I want the pressure at which KNi2Se2 (I4/mmm) has a lattice parameter a of 3.91 Å, to within 0.01 Å. To find it, I run PBE calculations in VASP 6.6.1. For the calculations, I am limited to 0, 1.5, 3 and 4.5 GPa.

My first calculation is at 0 GPa, and the result is 3.96 Å.

With the value too high, I use the fact that pressure usually shortens the lattice parameters and pick 1.5 GPa next. This gives 3.93 Å.

I draw a straight line through the last two results. It meets the target near 2.5 GPa, so I run at 3 GPa, the closest setting, and get 3.91 Å.

That is close enough to the target of 3.91 Å, and I stop.